# Searching among crystals of three elements for a crystal with a given maximum zone-centre phonon frequency without LO shift

Question: which of these 13 crystals of three elements reaches a maximum zone-centre phonon frequency without LO shift of 576.3 cm⁻¹, within 20.0 cm⁻¹? I answer it by calculating candidates one by one with RPBE in SIESTA. I start from the mean nearest-neighbour distances found in earlier calculations, listed here for each candidate.

| candidate | mean nearest-neighbour distance (Å) |
|---|---|
| AlInAs2 (R3m) | 2.562 |
| PdPtBr8 (Imm2) | 2.506 |
| CaPdBr6 (R-3) | 2.604 |
| BaLiAs (P-6m2) | 2.962 |
| TaVO4 (P2_1/c) | 2.002 |
| TaIrO4 (P2_1/c) | 2.000 |
| Mg4TeSe3 (R3m) | 2.665 |
| Mg2GeSe3 (P-3m1) | 2.825 |
| HfNbCl6 (Fm-3m) | 2.471 |
| AlBP2 (P3m1) | 2.113 |
| ScGaO3 (R3m) | 2.067 |
| TaSiC2 (P-4m2) | 1.992 |
| Li2PdO2 (Immm) | 2.006 |

In earlier results for crystals of three elements, the maximum zone-centre phonon frequency without LO shift is mostly lower when the mean nearest-neighbour distance is larger. This tells me which candidate to try.

1. First I calculate BaLiAs: 327.0 cm⁻¹.
2. The value is too low, so the next candidate is CaPdBr6, with a smaller mean nearest-neighbour distance of 2.604 Å. It yields 210.1 cm⁻¹.
3. Contrary to the rule of thumb, CaPdBr6 brings me further from the target. I note that the mean nearest-neighbour distance is not all that counts and carry on. To bring the value up I need a smaller mean nearest-neighbour distance, so I calculate Li2PdO2 (2.006 Å) and find 584.4 cm⁻¹.

This is the crystal I was looking for, found after three runs.